This section seeks the biaxial strain in the (001) plane that brings the band gap of GeO2 (Pbcn) to 3.79 eV, within 0.02 eV. The calculations are done with HSE06 in VASP. The crystal structures had been relaxed beforehand with r2SCAN. Within this work, runs are possible at -1.5, -0.75, 0, +0.75 and +1.5 % and at no other settings.

With 0 % as the first setting, the result is 4.02 eV. One run does not reveal in which direction a lower value lies, so a second run is made at -1.5 %. The result is 4.25 eV. Drawing a straight line through the last two results puts the target at about +1.50 %, so the next run is at +1.5 %, the nearest setting available. It gives 3.80 eV. Here the tolerance is met, and the search stops after three runs in total.